## Finding the strain along [001] under uniaxial stress that brings BN (Fmm2) to a chosen band gap

We look for the strain along [001] under uniaxial stress that brings the band gap of BN (Fmm2) to 4.999 eV, within 0.010 eV, using G0W0@PBEsol calculations in VASP 6.6.1. The atomic positions and cell shapes are relaxed beforehand with rev-vdW-DF2. Only the settings -3, -2, -1 and 0 % are available for calculation.

The search opens at -2 % with a result of 5.080 eV. We are above the target but cannot yet tell which way to move, so the next run uses -3 % and returns 5.165 eV. A linear estimate from the last two results points to about -1.0 %. We run the closest setting, -1 %, and get 4.998 eV. That meets the target of 4.999 eV within the tolerance, so no further runs are needed.